**Selecting one of the crystals of space group P4mm that contain platinum by its elastic constant C11**

Target: an elastic constant C11 of 224 GPa ± 3 GPa. Candidates: 10 crystals of space group P4mm that contain platinum. Method: EAM, LAMMPS, one candidate per run. The table below lists the mean nearest-neighbour distance of each candidate, taken from earlier calculations.

```
candidate    mean nearest-neighbour distance (Å)
Ni3Pd2Pt3                                   2.61
Co3Cu3Pt2                                   2.54
Co2PdPt                                     2.62
FeCo3Ni3Pt                                  2.49
CoNiPdPt                                    2.60
FeCoNiPt                                    2.49
Co2Ni2PdPt3                                 2.60
CoNi4Pd2Pt                                  2.51
FeNi3Pt4                                    2.54
Fe6Co6NiPt                                  2.45
```

Earlier work on crystals of space group P4mm that contain platinum shows that a larger mean nearest-neighbour distance is mostly found together with a higher elastic constant C11, and this is used to direct the search. First to be calculated is CoNiPdPt, with 292 GPa. Above target. Next: FeCo3Ni3Pt, smaller mean nearest-neighbour distance (2.49 Å). Result: 228 GPa. Too high. Moving to a smaller mean nearest-neighbour distance, the search takes Fe6Co6NiPt, whose mean nearest-neighbour distance is 2.45 Å, and obtains 225 GPa. This crystal is therefore the one sought, and no further candidates are examined.